To find the share of Zn replaced by Mg at which the mean nearest-neighbour distance of Zn4CdTe5 (Cm) comes to 2.693 Å within 0.007 Å, we ran PET-OMat-S calculations in UPET 0.3.1. Runs were only possible at 0, 37.5, 50, 75 and 100 %.

The first run, at 37.5 %, gave 2.726 Å. Because the value was too high and one run gave no direction, we made a second run at 50 %. It came out at 2.739 Å.

The last two runs, joined by a straight line, pointed to about 6 %. The next run was at 0 %, the nearest available setting, and gave 2.691 Å. This was within the tolerance, so the search ended after three runs.